Finding a crystal with a target net spin moment per atom among crystals of space group P-3m1

This section describes a search among 10 crystals of space group P-3m1 for a net spin moment per atom of 1.3 μB, within a tolerance of 0.1 μB. Each candidate was calculated in turn with LDA as implemented in GPAW. The crystal structures used here had been relaxed beforehand with rev-vdW-DF2.

The following table lists the density of states near the Fermi level of each candidate, taken from earlier calculations.

| candidate | DOS within 0.2 eV of the Fermi level (states/eV per atom) |
|---|---|
| VSn2S6 | 0.3 |
| Ga2FeS4 | 0.7 |
| ReSnSe4 | 0.5 |
| FeBr2 | 1.0 |
| FeI2 | 1.3 |
| TiPtTe2Se2 | 0.7 |
| Mn2Ge2O5 | 0.5 |
| CrTe2 | 0.5 |
| VPtS4 | 0.4 |
| V2Ge2O5 | 0.4 |

For crystals of space group P-3m1, earlier results indicate that the net spin moment per atom is mostly larger where the density of states near the Fermi level is higher. The choice of candidates follows this trend. A first calculation for VPtS4 gives 0.2 μB. Since the result is too low, we moved to a higher density of states near the Fermi level and calculated FeBr2 (1.0 states/eV per atom), obtaining 1.3 μB. The search is complete: this is the crystal being looked for.